Using VASP at the LDA level, we search for the biaxial strain in the (0001) plane at which ZrSnPb2O6 (R3m) attains a density of 8.809 g/cm³, to within 0.020 g/cm³. The settings considered here are limited to -1.6, -0.8, 0, +0.8 and +1.6 %.

Starting at +0.8 %, we obtain 8.578 g/cm³. The result to date is too low. It is established that stretching a crystal usually lowers its density, so the search continues with -0.8 %, for which a value of 8.734 g/cm³ is obtained.

A linear estimate based on the last two runs places the target near -1.57 %. The closest setting available is -1.6 %, which yields 8.812 g/cm³. The target is reproduced within the tolerance, and the search terminates at this point.